At which biaxial strain in the (110) plane does the density of states near the Fermi level of MnAl2Co (P4/mmm) reach 0.72 states/eV per atom, within 0.01 states/eV per atom? Calculations with PBEsol in SIESTA 5.4.2 answer this. The available settings are -2.4, -1.2, 0, +1.2 and +2.4 %. No others can be used.

At −1.2 %, the first run yields 0.63 states/eV per atom. This lies below the target. To learn which way to go, a second run follows at −2.4 %. It yields 0.62 states/eV per atom. The direction was wrong. A run at 0 %, on the other side, gives 0.65 states/eV per atom. The last step went the right way but not far enough. So the next run is at +2.4 %, further on. It gives 0.72 states/eV per atom. This meets the target of 0.72 states/eV per atom within the tolerance. The search ends after four runs.